At which thickness of a film with (111) faces does the electron affinity of Mg2C (antifluorite) come to 1.83 eV? The tolerance is 0.01 eV. Runs are done with LDA in CP2K. The choice is limited to 9.4, 12.5, 15.7 and 18.8 Å. Runs at other settings are not possible.

At 9.4 Å, the first calculation gives 1.95 eV. An extreme setting was used for the first run. The value it gave was too high. The search can only move one way from there. 15.7 Å came next. It gave 1.73 eV. Bracketed by 9.4 Å and 15.7 Å. Next setting: 12.5 Å, in between. Value: 1.83 eV. Done. 12.5 Å, with 1.83 eV. Total: three runs.